### Which pressure brings Sc2AlP3 (P-6m2) to the desired volume per atom

The question was at which pressure the volume per atom of Sc2AlP3 (P-6m2) comes to 16.414 Å³, within 0.070 Å³. I answered it by calculations with PBEsol in VASP 6.6.1. Runs are possible only at the following settings: 0, 2.5, 5 and 10 GPa.

The calculation at 0 GPa, the first of the series, gave 17.811 Å³. With the result too high, I relied on the fact that pressure lowers the volume per atom. That points towards 5 GPa, which gave 17.018 Å³. Drawing a straight line through the last two results, one arrives at about 8.8 GPa. The closest setting available is 10 GPa, and it gave 16.366 Å³. As this is within the tolerance, no further runs were needed. The search took three runs in total.